At which strain along [001] under uniaxial stress does BaSrHfTiO6 (Pmmm) reach a band gap of 2.315 eV, within 0.004 eV? We answer that by running WC calculations in FLEUR. All structures had already been relaxed with PBEsol before these calculations. The runs are limited to -3, -2, -1 and 0 %, with nothing in between.

At 0 %, the result is 2.399 eV. Too high on the first try, and that was at the end of the range, so there is nothing further in that direction. We go to -1 %, which comes out at 2.377 eV. The linear estimate from the last two runs puts the target at about -3.8 %. At -3 %, the nearest option, we get 2.313 eV. That's within the tolerance of the target, so we can stop here.